We require the thickness of a film with (11-20) faces that brings the band gap of ZnCdO2 (P3m1) to 0.991 eV (tolerance 0.020 eV). Runs were made with the unnamed code at the r2SCAN level. Calculations can only be run at the following settings: 6.7, 10.1, 13.5 and 16.8 Å.

The first run, at 13.5 Å, gives 0.864 eV.

This is too low, and a single run does not show which way to go, so a second run was made at 16.8 Å. It gives 0.778 eV.

The last step went the wrong way, so the next run was at 10.1 Å, on the other side. It gives 0.988 eV.

The value falls within tolerance, which concludes the search after three runs.